# Choice of thickness of a film with (001) faces for a target density of states near the Fermi level of TiNiSi (Pnma)

The aim is to find the thickness of a film with (001) faces at which the density of states near the Fermi level of TiNiSi (Pnma) reaches 0.61 states/eV per atom, within 0.02 states/eV per atom. Calculations with r2SCAN in the unnamed plane-wave code are used. Results can be obtained for 3.5, 7, 10.4 and 13.9 Å, but not for intermediate or other settings.

The first run, at 10.4 Å, gives 0.73 states/eV per atom. This lies above the target. To find the direction, a second run is made at 3.5 Å, which gives 0.98 states/eV per atom.

The last step went the wrong way, so 13.9 Å, on the other side, is next. It gives 0.61 states/eV per atom. The result is within tolerance, which ends the search after three runs.